The aim is to find, among 13 crystals of four elements, a crystal whose volume per atom is 17.75 Å³ to within 0.40 Å³. Candidates were calculated one after another using PET-OMAD-S in UPET.

The table below lists the mean atomic mass of each candidate, which is already known.

```
candidate            mean atomic mass (u)
GaIn2AsP2 (P4mm)                    72.71
MgSc2AlAg4 (P4/mmm)                 71.58
YSc2GaN4 (I-4m2)                    38.07
ScZrNi4Si4 (Cmmm)                   48.33
WMoCO (P3m1)                        76.95
Zr2SiGeO8 (I-4)                     34.26
GeSn2Te2Se2 (C2/m)                 103.31
LiLu2AgS4 (Pm)                      74.12
BaCaZr2O6 (P4/mmm)                  45.59
ZnCdSi2O6 (R3)                      33.00
TiCr3Al2C2 (P3m1)                   35.23
AlGaIn2O6 (P-6m2)                   42.23
Ga3In3WO12 (R3)                     48.92
```

Within crystals of four elements, the mean atomic mass and the volume per atom have mostly risen together in earlier results, those with a higher mean atomic mass having a larger volume per atom. The next candidate is chosen accordingly.

A first calculation on GaIn2AsP2 yields 20.66 Å³. The next candidate is Ga3In3WO12, selected for its lower mean atomic mass of 48.92 u, since the previous value was too high. Its result is 11.34 Å³. The last two results define a straight line. It reaches the target at a mean atomic mass of about 65.28 u. Among those left, MgSc2AlAg4 is closest, at 71.58 u, and gives 17.79 Å³. The result falls within the tolerance, so this crystal is the one that was looked for, and the search ends after three runs.